Adjustment of pressure to set the Drude plasma energy of Ta2C (CdI2 type)

The Drude plasma energy of Ta2C (CdI2 type) was to be brought to 3.626 eV, within 0.005 eV, by choice of the pressure. The runs used PBEsol in the unnamed plane-wave code. Only the settings 0, 3, 6 and 9 GPa were available for the runs.

The search began at 0 GPa, which gave 3.588 eV.

After the first run at an extreme setting gave a value that was too low, the search was limited to settings on one side. The result for 3 GPa was 3.625 eV. With 3.625 eV at 3 GPa, the target was reached. In all, two runs were made.